This search goes through 12 crystals that contain aluminium looking for a formation energy of -0.232 eV/atom (tolerance 0.040 eV/atom). Each candidate is calculated on its own, using SevenNet-0 in SevenNet.

Below is the volume per atom per candidate, as found in earlier calculations.

| candidate | structure | volume per atom (Å³) |
|---|---|---|
| Nb6AlSb | Pm-3 | 18.252 |
| AlBiAsP | Pmm2 | 27.427 |
| Sc2AlGaN4 | P4/mmm | 10.437 |
| Al5Cu3Ag2 | C2/m | 15.608 |
| HfAl8Co4 | I4/mmm | 13.793 |
| Mn6AlGaC2 | P4/mmm | 11.093 |
| AlCuIr | P3m1 | 13.469 |
| SrZrAl2O6 | I-42m | 10.418 |
| Hf5AlSiC3 | R3m | 15.559 |
| Al2InB3N6 | P3m1 | 8.967 |
| TiAl2 | Cmmm | 15.995 |
| MnAl2Ni | P4/mmm | 12.280 |

In earlier results for crystals that contain aluminium, those with a larger volume per atom mostly showed a higher formation energy. So we lean on the volume per atom when choosing.

1. Starting with Al2InB3N6: -0.613 eV/atom.
2. Below target. Next is Mn6AlGaC2, with a larger volume per atom (11.093 Å³). Result: -0.200 eV/atom.

This one fits -0.232 eV/atom within the tolerance, so the search ends here after two runs.